At which biaxial strain in the (100) plane does the in-plane stress of Fe7Ni (Pmmm) reach -3.44 GPa, within 0.40 GPa? Calculations with PBEsol in VASP answer this. Only the settings -2, -1, +1 and +2 % are available for calculation.

Starting at +1 %, we get 1.95 GPa. The value so far is too high. Since more stretching needs more tensile stress, the next run moves to -2 %, which gives -3.26 GPa. That meets the target of -3.44 GPa within the tolerance, so no further runs are needed.